The question here is which share of La replaced by Y brings the static permittivity of LaCuO2 (R-3m) to 12.50, with a tolerance of 0.07. The runs were done with PBEsol in the unnamed plane-wave code. Only the settings 0, 33.3, 66.7 and 100 % are available for runs.

We start at 66.7 % and obtain 11.88. The value is below the target. Since one run gives no direction, we try 33.3 % next, which gives 12.28.

A straight line through the two latest results hits the target at about 15 %. The closest setting is 0 %, with a result of 12.54. This is within the tolerance, so the search ends here.